The task is to find, among 9 crystals that contain yttrium, a crystal with a band gap of 3.48 eV, within 0.20 eV. Candidates are calculated one at a time with HSE06 in the unnamed plane-wave code. Structural relaxation preceded these calculations and was carried out with r2SCAN. The table below gives the known mean atomic mass of each candidate.

```
candidate  structure  mean atomic mass (u)
LaY2Cu3O6       C2/m                 50.28
YTaO4           C2/c                 55.64
LaYSe3          Pnma                 92.95
YGe             Cmcm                 80.77
YCuO2       P6_3/mmc                 46.11
YPt2Ge2       P4/nmm                124.87
Y2InCu3O6       C2/m                 48.27
YGa2N3        P2_1/m                 45.06
LaYAl2O6         R32                 37.78
```

As a guide, earlier data on crystals that contain yttrium show that the band gap is mostly smaller for those whose mean atomic mass is higher. The calculation for YGe, chosen first, gives a band gap of 0.00 eV. The value lies below the target, so LaYAl2O6, whose mean atomic mass is lower at 37.78 u, is calculated next. It gives 6.18 eV. A straight line through the last two results puts the target at a mean atomic mass of about 56.56 u. Of the remaining candidates, YTaO4 comes nearest (55.64 u) and gives 5.75 eV. Outcome of the screening: no match. Expected range of mean atomic mass, from the results and the search rule: 55.64 u to 80.77 u. Untried candidates in that range: none. Closest computed value: 5.75 eV, for YTaO4.